The question addressed is at which pressure the lattice parameter a of GeSb2Se4 (I-4m2) reaches 5.5964 Å, within 0.0090 Å. This is answered by PBEsol calculations in Quantum ESPRESSO. Calculations can be carried out only at the following settings: 0, 2, 4, 6 and 8 GPa.

A first run was made at 0 GPa, giving 5.6485 Å.

The value obtained so far is too high. Since pressure usually shortens the lattice parameters, the next run is made with 4 GPa, which gives 5.5459 Å.

Drawing a straight line through the last two results gives about 2.0 GPa for the target. At 2 GPa, the nearest setting available, 5.5938 Å was found.

This agrees with the target of 5.5964 Å within the tolerance. The search is therefore completed, after three runs.